### SiO2 (P3_121): reaching a target minimum optical phonon frequency by varying the pressure

The aim is a minimum optical phonon frequency of 129.6 cm⁻¹ for SiO2 (P3_121), within 2.0 cm⁻¹, by changing the pressure. Each setting was calculated with PBE, using Quantum ESPRESSO. One thing to be aware of is that the setting cannot be varied freely. Runs are possible at 0, 3, 6 and 12 GPa and at no other values.

The first run, at 0 GPa, gives 114.0 cm⁻¹. Starting at an extreme setting has a useful consequence here: the value was too low, so every remaining candidate lies on the same side. The next run used 6 GPa and returned 140.0 cm⁻¹. If the value changed linearly, the target would be reached near 3.6 GPa. So the next run is at 3 GPa, the nearest setting available, giving 130.9 cm⁻¹. That is within the tolerance, so the search stops here.